Selection of a crystal by Debye temperature from crystals of space group P4_2/mnm

The task was to identify which of 12 crystals of space group P4_2/mnm has a Debye temperature of 458.73 K within 20.00 K. The Debye temperature was computed successively for individual candidates with r2SCAN in VASP 6.6.1.

Earlier calculations provide the mean nearest-neighbour distance for all candidates, as summarised below.

| candidate | mean nearest-neighbour distance (Å) |
|---|---|
| GaP | 2.34 |
| BeO | 1.61 |
| AlN | 1.86 |
| NiF2 | 1.99 |
| SnO2 | 2.06 |
| InP | 2.54 |
| FeF2 | 1.98 |
| GaN | 1.92 |
| MnF2 | 2.09 |
| HfO2 | 2.08 |
| Ge | 2.46 |
| GeO2 | 1.88 |

The choice of candidates was guided by earlier results for crystals of space group P4_2/mnm, in which a larger mean nearest-neighbour distance mostly goes with a lower Debye temperature.

The search started with Ge, whose Debye temperature comes out as 319.45 K. To raise the result, we selected a crystal with a smaller mean nearest-neighbour distance: GaP, at 2.34 Å. Its calculation yields 392.77 K. As the result falls short of the target, we turned to a crystal with a smaller mean nearest-neighbour distance, namely MnF2 (2.09 Å), which yields 388.64 K. The outcome for MnF2 does not follow the rule of thumb, suggesting that the mean nearest-neighbour distance accounts for only part of the variation. With the value below the target, the search moved to NiF2, a crystal with a smaller mean nearest-neighbour distance (1.99 Å), which gives 446.58 K. As this value matches the target within the tolerance, the search ends with this crystal, after four runs in total.